## Finding a crystal with a given band gap among crystals that contain lanthanum

Which of 10 crystals that contain lanthanum has a band gap of 2.72 eV, within 0.20 eV? We calculate the band gap for one candidate at a time, with PBE in CP2K 2026.2.

Here is the formation energy of each candidate, as known from earlier calculations.

| candidate | formation energy (eV/atom) |
|---|---|
| LaYTa2O8 (P2) | -3.283 |
| LaFe4As12 (Im-3) | -0.351 |
| La4Hf3O12 (R-3) | -3.525 |
| LaTiTaO6 (P312) | -3.202 |
| CaLaNi2S6 (Fm-3m) | -0.882 |
| LaPtSi (I4_1md) | -1.115 |
| La2Si3N4O3 (P-42_1m) | -2.063 |
| NaLaTi2S6 (P4/mmm) | -1.414 |
| La2Zr3ZnO10 (I-4m2) | -3.057 |
| La7Pt3 (P6_3mc) | -0.738 |

Among crystals that contain lanthanum, a higher formation energy mostly goes with a smaller band gap, as earlier results show. This guides our next pick.

First we calculate La7Pt3. We get 0.00 eV. We need a higher value, so we move to a lower formation energy. La2Si3N4O3 has -2.063 eV/atom and gives 2.85 eV. This is the crystal we are looking for, so the search ends.